We seek the biaxial strain in the (001) plane at which NaInO (P4/mmm) has an in-plane stress of 1.031 GPa, to within 0.100 GPa. The answer comes from PBE calculations run in VASP. Calculations are available only at -1.5, -0.75, +0.75 and +1.5 %.

A first run at −0.75 % gives −0.609 GPa.
So far the value is too low. The relevant fact is that more stretching needs more tensile stress. Accordingly, +1.5 % is tried next. Its result is 1.053 GPa.
This lies within the tolerance of the target, and the search ends.